To find the biaxial strain in the (001) plane at which TiPb9O11 (P4) has a density of 8.869 g/cm³ (within 0.005 g/cm³), I ran a series of PBE+D3(BJ) calculations with VASP 6.6.1. The choice is restricted to -2.25, -1.5, -0.75 and 0 %, since those are the only settings at which runs can be made.

A first calculation at 0 % comes out at 8.956 g/cm³. The first run used the setting at the very end of the range, and its result was too high, so the search continued with the settings on the only side left, beginning with -1.5 %. It gave 8.872 g/cm³. This is close enough to the target of 8.869 g/cm³, and the search ends after two runs.